Which of 10 crystals that contain arsenic has an effective hole mass of 0.281 mₑ, to within 0.010 mₑ? We calculate the effective hole mass one candidate at a time with PBE+D3 in GPAW 26.7.0. We took the structures as relaxed with PBEsol and did not relax them again. Earlier calculations give the minimum direct gap for every candidate, as listed here.

```
candidate    structure  minimum direct gap (eV)
AlGaIn2As3P         Cm                    0.552
Al2AsP             R3m                    2.252
TlAsO4             I-4                    2.142
Ca3AsCl3         Pm-3m                    1.758
Ga5AsP4             Cm                    1.622
Al4Ga4AsP7        P3m1                    1.287
Ga2In2AsP3          Pm                    0.652
In4AsP3           P3m1                    0.360
In4AsP3             Cm                    0.379
Al2Ga2AsP3          Pm                    1.472
```

In earlier results for crystals that contain arsenic, a larger minimum direct gap usually came with a larger effective hole mass. The search makes use of this.

The search begins with Ga2In2AsP3. Its calculated effective hole mass is 0.155 mₑ.

Too low, so we pick a larger minimum direct gap. For Al4Ga4AsP7, with 1.287 eV, we get 0.286 mₑ.

This crystal meets the target of 0.281 mₑ, so the search stops after two runs.